The lattice parameter a of GaCuSeO (P3m1) should come to 3.560 Å, within 0.007 Å. I searched for the pressure that does this, using MACE-MPA-0 in MACE. We can only run it at 0, 2.5, 5, 7.5 and 10 GPa.

The first run, at 5 GPa, gave 3.588 Å. The value is too high. From physics, pressure usually shortens the lattice parameters. So the next run uses 7.5 GPa. The result is 3.559 Å. This lies within the tolerance of the target. The search took two runs. Between the runs, an interpolation puts exactly 3.560 Å near 7.41 GPa.